**Searching crystals that contain gallium for a wanted volume per atom**

We looked for a crystal with a volume per atom of 21.179 Å³, give or take 0.200 Å³, among 10 crystals that contain gallium. Candidates were calculated one by one with vdW-DF3-opt2 in Quantum ESPRESSO. Here is the mean atomic mass of every candidate, known beforehand:

\begin{tabular}{lr}
\hline
candidate & mean atomic mass (u) \\
\hline
Al3Ga2InP6 (P3m1) & 43.4 \\
AlGaBiP (P3m1) & 84.2 \\
Al3Ga2InAs6 (P3m1) & 65.4 \\
Ga2In4As3N3 (P3m1) & 72.1 \\
Zn2GaAgS4 (I-42m) & 54.6 \\
Ga4AsP3 (P-43m) & 55.8 \\
MgGa2Se4 (R-3m) & 68.5 \\
Al3Ga2InSb6 (P3m1) & 88.8 \\
GaInSe3 (P6\_3/mmc) & 84.3 \\
Ga4SbP3 (P-43m) & 61.7 \\
\hline
\end{tabular}

The choice is guided by earlier results for crystals that contain gallium, where the volume per atom is mostly larger when the mean atomic mass is higher. The first candidate is Ga4SbP3, with a volume per atom of 22.429 Å³. The result is above the target, so the next candidate should have a lower mean atomic mass. Ga4AsP3, with 55.8 u, comes out at 21.082 Å³. This crystal is the one we were after, and the search ends.